### Search for the biaxial strain in the (0001) plane that gives Ca4Cd4As3PCl4 (P-6m2) a target density

At which biaxial strain in the (0001) plane does the density of Ca4Cd4As3PCl4 (P-6m2) come to 3.833 g/cm³, within 0.007 g/cm³? Calculations with PET-OMAD-S, run in UPET, are used to answer this. Runs are restricted to the settings -0.5, 0, +0.5 and +1 %.

First, 0 % is tried, giving 3.812 g/cm³.

The value so far is too low. Since stretching a crystal usually lowers its density, -0.5 % was run next. It gave 3.845 g/cm³. No available setting satisfies the tolerance. -0.5 % and 0 % are neighbours whose results enclose 3.833 g/cm³, but neither is close enough. -0.5 % is the closest, with 3.845 g/cm³. Linear interpolation between them gives about -0.32 %.